## Looking through tin-doped crystals for a crystal with a given substitution energy

We search 13 tin-doped crystals for one with a substitution energy of 2.0 eV to within 0.2 eV, running PET-OMat-S calculations in UPET one candidate at a time.

For each candidate, the change in volume per atom is known from earlier calculations and appears below.

```
candidate    crystal structure                      defect  change in volume (%)
Al3GaSb2AsP                 Pm  Sn-doped, cell of 32 atoms                  0.19
Li3Mg3Ag2                 Amm2  Sn-doped, cell of 32 atoms                  0.93
Zr2TaC2N                I4/mmm  Sn-doped, cell of 30 atoms                  0.44
AlGaPN                     R3m  Sn-doped, cell of 28 atoms                  2.35
AlInP2                     R3m  Sn-doped, cell of 28 atoms                 -0.17
GaInP2                      Pm  Sn-doped, cell of 24 atoms                  3.06
Mg6GaSb                   Pmm2  Sn-doped, cell of 32 atoms                  0.05
AlBSb2                    P3m1  Sn-doped, cell of 36 atoms                 -0.49
SiC                zinc blende  Sn-doped, cell of 32 atoms                  3.05
AlFe3                    Fm-3m  Sn-doped, cell of 32 atoms                  1.84
Al3GaSb2P2               P-4m2  Sn-doped, cell of 32 atoms                  2.47
ZnGeN2                  Pna2_1  Sn-doped, cell of 32 atoms                  2.27
Zr2HfCN2                  P3m1  Sn-doped, cell of 24 atoms                  2.14
```

Among tin-doped crystals, a larger change in volume per atom has mostly gone with a higher substitution energy in earlier results, which helps us decide what to try.

1. For Sn-doped AlBSb2, the first candidate, we obtain 0.0 eV.
2. With the result below the target, the next choice is Sn-doped Li3Mg3Ag2, which has a larger change in volume per atom of 0.93 %. Its result is -0.5 eV.
3. Against expectation, Sn-doped Li3Mg3Ag2 ends up further from the target. The change in volume per atom is only part of the picture, and the search continues. We need to go up, so we try a larger change in volume per atom: Sn-doped Al3GaSb2P2 at 2.47 %, which gives 1.9 eV.

That matches the target of 2.0 eV, so this is the crystal we were looking for, found after three runs.